# Effect of strain along [010] under uniaxial stress on the mean nearest-neighbour distance of Hf4CoCu (C2/m)

The aim is the strain along [010] under uniaxial stress giving Hf4CoCu (C2/m) a mean nearest-neighbour distance of 2.7791 Å, within 0.0004 Å, found by PBE calculations in VASP. Values exist only at -1.5, -0.75, 0, +0.75 and +1.5 %, with no intermediate settings.

At 0 % the result is 2.7813 Å. With the current value too high, the search moves to -0.75 %, because stretching a crystal usually moves its atoms apart. This setting gives 2.7791 Å. The target of 2.7791 Å is thus met within the tolerance.